**Search over strain along [001] under uniaxial stress for the target transverse strain of BaTi2PbO6 (Pmm2)**

The goal is the strain along [001] under uniaxial stress that brings the transverse strain of BaTi2PbO6 (Pmm2) to 0.46 %, with a tolerance of 0.04 %. The runs use PBEsol in SIESTA. The available runs cover -2, -1, +1 and +2 % and no other settings.

The first run, at +1 %, gives -0.20 %. The value so far is too low. Since a crystal that is stretched in one direction usually shrinks across it, the search moves to -2 %, which gives 0.45 %. This value falls within the tolerance, and the search concludes.